The aim is to set the thickness of a film with (101) faces so that TiCu (P4/nmm) reaches a mean nearest-neighbour distance of 2.5842 Å, to within 0.0004 Å. Calculations with PBE in SIESTA are used for this. We can only run the calculations at 8.3, 11.1, 13.8 and 16.6 Å.

A first calculation at 16.6 Å gives 2.5863 Å. Starting at an extreme setting gave a value that was too high. Only one direction is now open. The next run uses 13.8 Å and returns 2.5841 Å. This meets the target of 2.5842 Å. We stop here.